Among 10 crystals of space group R32, the one with a band gap of 2.884 eV, within 0.200 eV, is sought. Candidates are calculated one after another with WC, using SIESTA 5.4.2. Before these calculations, the structures had been relaxed with PBEsol.

Known values of the mean atomic mass for all candidates are given in the table.

| candidate | mean atomic mass (u) |
|---|---|
| Co2NiRh3 | 80.9 |
| AlInS3 | 47.6 |
| Al3GaO6 | 24.7 |
| LaSc3B4O12 | 25.5 |
| AlInO3 | 38.0 |
| YSc2InO6 | 39.0 |
| YInFe2O6 | 41.1 |
| YGa2InO6 | 43.9 |
| YAl2InO6 | 35.4 |
| BaAl2SnO6 | 40.6 |

The choice was guided by a trend found in earlier results for crystals of space group R32: where the mean atomic mass is higher, the band gap is mostly smaller.

1. The first calculation, for BaAl2SnO6, yields a band gap of 0.276 eV.
2. To raise the result, a candidate with a lower mean atomic mass is selected: Al3GaO6 (24.7 u), giving 4.784 eV.
3. A straight line through the last two results puts the target at a mean atomic mass of about 31.4 u. Of the remaining candidates, YAl2InO6 comes nearest, with 35.4 u, and gives 2.298 eV.
4. This result is too low, so a crystal with a lower mean atomic mass is taken next: LaSc3B4O12, with 25.5 u. It gives 4.315 eV.

Within the set of candidates, the search produced no match. According to the results and the rule governing the search, a mean atomic mass between 25.5 u and 35.4 u would be required. No untried candidate has a value in this interval. The result closest to it was 2.298 eV, for YAl2InO6.